**Finding the pressure that gives Si5Ge3 (Cm) the wanted lattice parameter b**

We look for the pressure that gives Si5Ge3 (Cm) a lattice parameter b of 3.846 Å, within 0.005 Å. Each run is a SevenNet-l3i5 calculation in SevenNet 0.13.0. Only the settings 0, 2, 4, 6 and 8 GPa can be used for the runs.

The search starts at 2 GPa, with a result of 3.901 Å. So far the result is too high. We use a known fact here: pressure usually shortens the lattice parameters. This points to 4 GPa, which gives 3.873 Å. From the last two runs, a straight line points to about 5.9 GPa. We use 6 GPa, the nearest available setting. The result is 3.847 Å. This is within the tolerance, so the search ends.